The task is to find, among 15 crystals of two elements, a crystal with a minimum direct gap of 5.583 eV, give or take 0.200 eV. We compute the candidates one by one with LDA in Elk 10.4.9. Before the calculations, the structures were relaxed with rev-vdW-DF2.

Known values of the mean atomic mass for the candidates:

```
candidate,structure,mean atomic mass (u)
BN,P-6m2,12
PbSe,rock salt,143
AlP,P6_3/mmc,29
MgCl2,R-3m,32
HfS2,CdI2 type,81
BN,rock salt,12
BN,R3m,12
SiSe2,CdI2 type,62
GeSe,Pnma,76
CdS,P3_221,72
GaN,Fmm2,42
GeS,R3m,52
PbTe,Cmcm,167
PbSe,Cmcm,143
WTe2,P6_3/mmc,146
```

Earlier results for crystals of two elements show that a higher mean atomic mass mostly goes with a smaller minimum direct gap. This guides the choice.

1. First candidate: GeS, with 0.444 eV.
2. This is too low, so we pick a crystal with a lower mean atomic mass: BN (rock salt), at 12 u. It gives 5.683 eV.

That matches 5.583 eV. The search ends after two runs.